For Hf3SiO8 (Immm), we look for the biaxial strain in the (100) plane at which the mean nearest-neighbour distance comes to 1.9196 Å, allowing 0.0010 Å either way. We use PET-OMat-S in UPET for each calculation. The available settings are -2.25, -1.5, -0.75 and 0 %, and runs can only be done at these values.

Our first run is at -1.5 %. It gives 1.9116 Å. So far the value is too low. Here some physics helps: stretching a crystal usually moves its atoms apart. Following that, we try -0.75 % and get 1.9189 Å. This falls within the tolerance, so the search is finished.